To find the biaxial strain in the (001) plane that gives TiVW2N2 (C222_1) a density of 11.969 g/cm³ within 0.030 g/cm³, I ran r2SCAN calculations in VASP 6.6.1. The available settings for runs are -3, -2, -1 and 0 %, and no others.

The first setting is −3 %. The result is 12.352 g/cm³.

The value so far is too high. Since stretching a crystal usually lowers its density, the next run was −1 %, which gave 12.035 g/cm³.

The last step went the right way but not far enough, so the next run is at 0 %, further on. It gives 11.877 g/cm³.

No setting reaches the target of 11.969 g/cm³ within the tolerance. The target lies between the results for −1 % and 0 %, which are neighbouring settings, but neither result is close enough. The closest is −1 %, at 12.035 g/cm³. A straight line between the two results reaches 11.969 g/cm³ at about −0.6 %.